The strain along a shortest lattice vector under uniaxial stress at which TiBr2 (single layer) reaches a target band gap

For TiBr2 (single layer), we search for the strain along a shortest lattice vector under uniaxial stress that brings the band gap to 0.320 eV. A result within 0.008 eV counts as a match. The method is PBEsol+SOC, and the program is GPAW 26.7.0. The relaxation of the structures was done beforehand, with r2SCAN. The runs are limited to -1.2, 0, +1.2 and +2.4 %.

We begin with a run at 0 %. It gives 0.267 eV.

This is below the target. We cannot yet tell which way to move. A second run at +1.2 % gives 0.211 eV.

We draw a straight line through the last two results. It meets the target at about -1.1 %. So we run at -1.2 %, the closest available setting, and get 0.322 eV.

This is within the tolerance, and the search is finished.

The table below lists all runs in the order they were made.

| strain (%) | band gap (eV) |
|---|---|
| 0 | 0.267 |
| 1.2 | 0.211 |
| -1.2 | 0.322 |